Which of these 8 crystals that contain germanium has a band gap of 5.3 eV, within 0.1 eV? We find out by running HSE06 in VASP on one candidate at a time. We don't relax the structures in these runs. That step uses r2SCAN, a different method, and happens first.

We start with what we have, the mean atomic mass of every candidate:

```
candidate          mean atomic mass (u)
MgGeAs2 (P3m1)                    61.69
Co3PdSi3Ge (R3)                   55.01
Si7GeSn2 (Imm2)                   50.66
GeC (wurtzite)                    42.32
Ge5Te4Se (I4/mmm)                 95.25
Mg2GeSnAs2P2 (C2)                 56.47
Ge3N4 (P6_3/m)                    39.13
Ti2GeO6 (C222)                    29.37
```

Here the mean atomic mass helps us. For crystals that contain germanium, earlier results show that a higher mean atomic mass mostly means a smaller band gap, so we pick candidates accordingly. First up is Mg2GeSnAs2P2. It comes out at 1.9 eV. Too low. We move to a lower mean atomic mass and take Ti2GeO6, whose mean atomic mass is 29.37 u. It gives 5.4 eV. So this is the crystal we are looking for, and we stop after two runs.